### Search among crystals of space group Pm-3m that contain nitrogen for a target density of states near the Fermi level

I looked among 10 crystals of space group Pm-3m that contain nitrogen for a density of states near the Fermi level of 0.294 states/eV per atom, within 0.010 states/eV per atom. The density of states near the Fermi level was calculated for one candidate after another, with BEEF-vdW in VASP. The following table shows, for every candidate, the volume per atom known from earlier calculations.

```
candidate  volume per atom (Å³)
MgHf3N4                   11.41
Hf3CdN4                   12.15
Hf4C3N                    12.33
HfTi3CN3                  10.36
Ti4C3N                    10.03
HfNb3CN3                  11.16
Hf3CuN4                   11.36
Zr4C3N                    12.86
Zr3HfCN3                  12.28
HfTa3CN3                  11.12
```

For crystals of space group Pm-3m that contain nitrogen, earlier results indicate that a larger volume per atom mostly goes with a smaller value of density of states near the Fermi level, and I chose the candidates with this in mind.

My first calculation was for HfTi3CN3. The result is 0.371 states/eV per atom. Too high, so I looked for a larger volume per atom and took HfTa3CN3 (11.12 Å³). The result is 0.411 states/eV per atom. The result for HfTa3CN3 moved away from the target, against the rule of thumb, so the volume per atom is not all that counts. I continue the search. Since the result is too high, the next candidate has a larger volume per atom. I chose Zr3HfCN3 (12.28 Å³), which gives 0.294 states/eV per atom. This crystal meets the target of 0.294 states/eV per atom, and I ended the search here.